Goal: a volume per atom of 17.61 Å³ for WS2 (P6_3/mmc), within 0.06 Å³, by choosing the biaxial strain in the (0001) plane. Method: LDA, run in SIESTA. Runs are available only at -2.4, -1.2, 0, +1.2 and +2.4 %.

The starting point is +1.2 %. There the value is 17.34 Å³. At this point the value is too low. A known fact helps here: stretching a crystal usually gives it more volume. It points the search toward +2.4 %. The value for +2.4 % is 17.65 Å³.

That result is close enough to the target of 17.61 Å³. The search stops here. Exactly 17.61 Å³ would correspond to about +2.25 %, interpolated between the runs.